Mg (hcp): vary pressure until the Young's modulus is 55.4 GPa (tolerance 0.4 GPa). Calculated with PBEsol using VASP. Runs are available only at 0, 0.5, 1 and 2 GPa.

The first calculation, at 0 GPa, gives 51.5 GPa.

Result of the first run is below the target. That run already sat at the limit of the range, so the search can only move one way. 0.5 GPa gives 53.7 GPa.

A line through the last two results gives about 0.89 GPa. Nearest setting is 1 GPa, result 55.7 GPa.

The result is close enough to 55.4 GPa. Search ends.